The volume per atom of AlCo2Pt (Pmmm) was calculated with VASP 6.6.1 at the PBEsol level for several values of the biaxial strain in the (100) plane, until a value of 12.46 Å³ was reached within 0.03 Å³. Only the settings -1.6, -0.8, 0, +0.8 and +1.6 % could be sampled in the calculations.

A first run at 0 % gave 12.25 Å³. The value obtained so far was too low. Since stretching a crystal usually gives it more volume, the search moved to +0.8 %, which gave 12.38 Å³. From a straight line through the two most recent points, the target is expected at about +1.29 %. The run at +1.6 %, the nearest available setting, yielded 12.52 Å³. The target of 12.46 Å³ falls between the results obtained with +0.8 % and +1.6 %, which are neighbouring settings, yet neither result lies within the tolerance. The nearer value, 12.52 Å³, corresponds to +1.6 %. An estimate of approximately +1.26 % is obtained by linear interpolation.

A complete list of the runs, given in the order of execution, is provided in the table below.

\begin{tabular}{lr}
\hline
strain (\%) & volume per atom (Å³) \\
\hline
0 & 12.25 \\
0.8 & 12.38 \\
1.6 & 12.52 \\
\hline
\end{tabular}